Our goal here is a minimum direct gap of 0.21 eV for In8AsP7 (Fmm2), within 0.01 eV. We vary the biaxial strain in the (001) plane and calculate each setting with PBEsol in Quantum ESPRESSO. Here the calculations cover -1, 0, +1 and +2 % and no other settings.

Our first try is at 0 %, and it comes out at 0.43 eV. We need a lower value but can't tell the direction from one run, so we check +1 %. It gives 0.32 eV. The linear estimate from the last two runs puts the target at about +2.0 %. So we go to +2 %, the nearest setting we have, which gives 0.21 eV. We now hit 0.21 eV within the tolerance, which finishes the search after three runs.